**Finding the share of Se replaced by I that gives RuSe2 (Pnnm) a chosen distance to the site's neighbours**

The distance to the site's neighbours of RuSe2 (Pnnm) is to be brought to 2.744 Å, within 0.010 Å, by choosing the share of Se replaced by I. PBE calculations in Quantum ESPRESSO 7.5 are used. The possible settings are 0, 6.25, 12.5 and 25 %. Values between them were not calculated.

A first calculation at 6.25 % yields 2.659 Å. The value is below the target. The direction is not yet known, so a second run follows at 25 %. The result is 2.746 Å. This is close enough to the target. The search took two runs in all. Interpolation between the runs gives exactly 2.744 Å at about 24.57 %.